The task is to find the strain along [001] under uniaxial stress at which HfPtSi (half-Heusler) has a band gap of 1.165 eV, to within 0.006 eV. The calculations use PBE in SIESTA. The choice of settings is limited to 0, +1, +2 and +3 %.

The search begins at 0 %, with a result of 1.281 eV. The first result, taken at an end of the range, was too high. This leaves only one direction open. Running with +1 % gives 1.242 eV.

A straight line through the last two points hits the target at about +3.0 %. At +3 %, the closest available, we obtain 1.163 eV. This meets the target of 1.165 eV within the tolerance, and the search stops.